### Finding a wanted maximum zone-centre phonon frequency without LO shift among crystals that contain magnesium

My question here is which of 13 crystals that contain magnesium reaches a maximum zone-centre phonon frequency without LO shift of 651.3 cm⁻¹, with a tolerance of 20.0 cm⁻¹. I answered it by calculating candidates one after another with PET-OMat-S in UPET 0.3.1.

The table below gives the mean nearest-neighbour distance for each candidate, as obtained in earlier calculations.

```
candidate,structure,mean nearest-neighbour distance (Å)
YMgAuSn,F-43m,3.0993
MgHg2N2,I4/mcm,2.3186
Mg3Mn,Cu3Au type,3.0344
Mg6SbPN2,P4/mmm,2.3013
MgCr4Ga,P4/nmm,2.4875
NaMgGa2Ge2,P3m1,2.7670
Mg2PCl,P-6m2,2.6042
MgHg5S6,Cm,2.5559
Mg2Cd2HgS5,P3m1,2.5190
MgTiBi2S6,R3,2.5227
Mg3Zn2O5,R-3m,2.1343
LiMgAuPd,F-43m,2.7658
MgCoF4,Cmmm,2.0261
```

For crystals that contain magnesium, previous results indicate that the maximum zone-centre phonon frequency without LO shift is mostly lower when the mean nearest-neighbour distance is larger. This tells me which candidate to take next.

I began with MgTiBi2S6, for which the maximum zone-centre phonon frequency without LO shift comes out as 334.0 cm⁻¹.

Too low. The next choice is therefore Mg3Zn2O5, with a smaller mean nearest-neighbour distance of 2.1343 Å. Its result is 638.5 cm⁻¹.

This is the crystal I was looking for, so the search ends here, after two runs.